Calculations with PBEsol in GPAW tell us at which share of Ge replaced by Pb the volume per atom of HfFeGe (P-62m) equals 16.02 Å³ within 0.20 Å³. Only the settings 0, 33.3, 66.7 and 100 % are available for a run, and the search stays within them.

Starting at 100 %, we find 18.44 Å³. The search starts at the end of the available range, but the value there is too high. As a result, every remaining candidate lies on one side, and 33.3 % comes next. It yields 15.91 Å³. That is close enough to the target of 16.02 Å³, and the search ends here.